**Searching crystals of four elements for a crystal with a chosen formation energy**

The task is to pick out, among 16 crystals of four elements, one with a formation energy of -1.7017 eV/atom, within 0.1000 eV/atom. Each candidate is calculated in turn with LDA in the unnamed code. Previous calculations supply the starting point here, namely the volume per atom of each candidate:

| candidate | structure | volume per atom (Å³) |
|---|---|---|
| Na2TaNbO6 | P4/mmm | 12.00 |
| MgZnIn4O8 | F-43m | 12.34 |
| Si3Sn2Pb2C3 | R3m | 17.70 |
| SrEuCuO4 | I4mm | 11.94 |
| La2Fe3AuSi4 | P-4m2 | 16.14 |
| BaSr2Co3O6 | C2 | 14.17 |
| Sc2AlInO6 | R3 | 10.65 |
| Mg3Zn2CdSe6 | P3m1 | 24.33 |
| AlInCdO4 | R3m | 11.85 |
| Ga4B2Sb5P | P1 | 22.23 |
| Ca2Cu3Cl2O4 | I4/mmm | 14.75 |
| Y2MnRuO6 | Fm-3m | 10.69 |
| Mg2SiGeAs4 | I-4 | 23.30 |
| Nb3Ge2Sn2C3 | R3m | 17.19 |
| SrTiNiAs2 | I-4m2 | 18.90 |
| Ba2PbBiO6 | C2/m | 15.53 |

Past results for crystals of four elements suggest that a larger volume per atom mostly comes with a higher formation energy. The search leans on that tendency when picking candidates. To start with, SrEuCuO4 is calculated and gives -2.3790 eV/atom. Since the value is below the target, the search moves to a crystal with a larger volume per atom, namely Ca2Cu3Cl2O4 (14.75 Å³), which gives -1.7152 eV/atom. That falls inside the tolerance, so this is the crystal the search set out to find.